### Matching a target electronic permittivity among crystals that contain yttrium

Using PBEsol in VASP 6.6.1, we calculate the electronic permittivity of 11 crystals that contain yttrium one after another until one reaches 5.853 within 0.100.

For each candidate, the minimum direct gap is known from earlier calculations and appears in the table below.

| candidate | structure | minimum direct gap (eV) |
|---|---|---|
| YAsO4 | I4_1/amd | 3.793 |
| YAuO2 | P6_3/mmc | 2.616 |
| CsYSe2 | R-3m | 2.375 |
| YGaN2 | I-42d | 2.468 |
| YAl3O6 | R3 | 4.994 |
| Na3CaYS4 | P-43m | 3.148 |
| YAlN2 | P-4m2 | 2.168 |
| YTaO4 | P-4m2 | 2.790 |
| YAlGaN3 | P3m1 | 1.800 |
| LuYScAlO6 | R3 | 4.464 |
| YAl2Ga3N6 | P-4m2 | 1.734 |

Earlier results for crystals that contain yttrium show that those with a larger minimum direct gap mostly have a lower electronic permittivity, and this trend guides the choice among the candidates. We start with Na3CaYS4, whose electronic permittivity comes out at 3.984. Being below the target, this points to a crystal with a smaller minimum direct gap, and YAl2Ga3N6, at 1.734 eV, yields 6.004. The last two results place the target at a minimum direct gap of about 1.840 eV on a straight line. Nearest among the remaining crystals is YAlGaN3 (1.800 eV), which gave 6.622. The calculation for YAlGaN3 runs against the rule of thumb and moves away from the target, so factors besides minimum direct gap play a role. We continue. Since the result is too high, the next candidate has a larger minimum direct gap. For YGaN2 (2.468 eV), we obtain 7.372. Here YGaN2 breaks the expected trend, ending further from the target, and minimum direct gap therefore cannot decide alone. The search continues. Being above the target, this points to a crystal with a larger minimum direct gap, and YTaO4, at 2.790 eV, yields 5.922. This crystal therefore matches the target of 5.853, and the search stops after five runs.